Question: at which pressure does the lattice parameter a of Sn (diamond) reach 6.5325 Å, within 0.0050 Å? Calculations with r2SCAN in the unnamed plane-wave code answer it. Runs are possible only at 0, 0.5, 1, 1.5 and 2 GPa.

A run at 0 GPa opens the search with 6.5664 Å. Because pressure usually shortens the lattice parameters, a value that is too high calls for a step toward 1 GPa. That run yields 6.5183 Å. The last two runs, joined by a straight line, point to about 0.70 GPa. The next run, at 0.5 GPa, the nearest available setting, gives 6.5417 Å. No setting reaches 6.5325 Å within the tolerance. 0.5 GPa and 1 GPa are neighbours, and their results bracket the target, but neither lies within the tolerance. The closest is 0.5 GPa, with 6.5417 Å. A straight line between the two results reaches 6.5325 Å at about 0.70 GPa.